Which of 8 crystals of space group P3m1 that contain selenium has a band gap of 1.24 eV, within 0.05 eV, is determined by calculating the band gap for one candidate at a time with PW91 in Quantum ESPRESSO 7.5. All structures had previously been relaxed using PBE.

The table below lists the known mean atomic mass of each candidate.

```
candidate  mean atomic mass (u)
ZnPbTeSe                    120
ZnCd5SeS5                    72
Zn3TeSeS                     72
ZnBeTeSe                     70
MgZnSeS                      50
Hg3TeSeS                    140
Cd3TeSeS                     96
ZnHgTeSe                    118
```

Among crystals of space group P3m1 that contain selenium, a higher mean atomic mass has mostly gone with a smaller band gap in earlier results. The choice of candidate is guided by this.

1. The first candidate is Hg3TeSeS, with a calculated band gap of 0.00 eV.
2. With the result too low, ZnCd5SeS5 is calculated next, as its mean atomic mass of 72 u is lower. The value obtained is 0.66 eV.
3. A lower mean atomic mass is sought because the last value is too low. The candidate MgZnSeS (50 u) is taken and gives 1.62 eV.
4. A higher mean atomic mass is sought because the last value is too high. The candidate ZnBeTeSe (70 u) is taken and gives 1.27 eV.

This result is close enough to 1.24 eV, and the crystal is taken as the one sought. In total, four runs were made.